## Tuning the lattice parameter a of MoTeS (single layer) by share of S replaced by Se

Here we look for the share of S replaced by Se at which the lattice parameter a of MoTeS (single layer) equals 3.31 Å, within 0.01 Å, based on PBEsol calculations in GPAW. Runs are available only at the following settings: 0, 25, 50, 75 and 100 %.

At 25 %, the starting point, the result is 3.33 Å. Too high so far. To find out which way to move, a second run is done at 75 %, with a result of 3.36 Å.

Wrong direction. Switching to the other side, the run at 0 % gives 3.31 Å. So the answer is 0 %, which gives 3.31 Å. It took three runs to get there.